### A search of crystals that contain gallium for a chosen minimum direct gap

Calculations with HSE03 in VASP 6.6.1 are used, one candidate at a time, to find which of 13 crystals that contain gallium reaches a minimum direct gap of 4.5 eV, allowing 0.1 eV. The geometries are taken from an earlier relaxation carried out with r2SCAN.

Already known for all of them, the mean atomic mass is shown in the following table.

| candidate | structure | mean atomic mass (u) |
|---|---|---|
| AlGaAsP | R3m | 50.7 |
| Ga2AsP | P-4m2 | 61.3 |
| GaAgTeS | I2_12_12_1 | 84.3 |
| GaIn3Sb3P | Amm2 | 101.3 |
| MgGaInO4 | Imma | 39.0 |
| Ga3InSb4 | P3m1 | 101.4 |
| Ga2TeS2 | I4_1md | 66.2 |
| AlGaIn2P4 | R3m | 56.3 |
| ScGaO3 | Cm | 32.5 |
| Ga3AsN2 | Cmc2_1 | 52.0 |
| Ga3Sb2As | I-4m2 | 87.9 |
| AlGa2InSb4 | Cm | 96.0 |
| AlGaIn3P5 | R3m | 59.6 |

Within crystals that contain gallium, previous results suggest that a higher mean atomic mass usually comes with a smaller minimum direct gap, so the mean atomic mass serves as a guide.

First to be calculated is AlGa2InSb4, which comes out at 0.3 eV.

To bring the result up, a crystal with a lower mean atomic mass is needed, and ScGaO3, with a mean atomic mass of 32.5 u, gives 4.4 eV.

The result lies within the allowed deviation from the target, and this crystal ends the search.